The goal is an ionisation energy of 4.903 eV for TiSiC2 (P6_3mc), give or take 0.010 eV. The question is what thickness of a film with (10-10) faces gets there. We use PBEsol calculations in ABINIT 10.8.3 to find out. Runs were possible at a fixed set of settings only. These were 5.6, 8.4, 11.2 and 14 Å.

At 5.6 Å, the calculation gives 5.259 eV. A value that is too high at an end of the range leaves just one direction to go. So the search moves to 8.4 Å. This run gives 5.018 eV. We keep going the same way, to 11.2 Å. That gives 4.926 eV. That step went the right way but not far enough. So we go on to 14 Å. It gives 4.897 eV. That is within the tolerance, and the search ends.